Target for this series: a volume per atom of 12.80 Å³ for GaNi6Bi (Pmm2), within 0.03 Å³, by adjusting the biaxial strain in the (010) plane. Calculations are done with PET-OMat-S in UPET. Calculations could be carried out only at the following settings: 0, +1.5, +3 and +4.5 %.

Starting at 0 %, the calculation yielded 12.67 Å³. The present result is too low, and because stretching a crystal usually gives it more volume, the appropriate side of the range is clear. The next run, at +1.5 %, returned 12.82 Å³. The target is thus met within the tolerance, and the search concludes.